Target for this search: a density of 5.468 g/cm³ for Nb2WS6 (P-6m2), within 0.010 g/cm³, set by choosing the pressure. The runs are done with rev-vdW-DF2 in VASP 6.6.1. For now, the runs are limited to the settings 0, 0.5, 1, 1.5 and 2 GPa.

A first run at 0 GPa comes out at 5.405 g/cm³. So far the result is too low. It is known that pressure raises the density. Following this, the search moves to 0.5 GPa and obtains 5.469 g/cm³. Here the result falls within the tolerance around the target 5.468 g/cm³, and the search ends.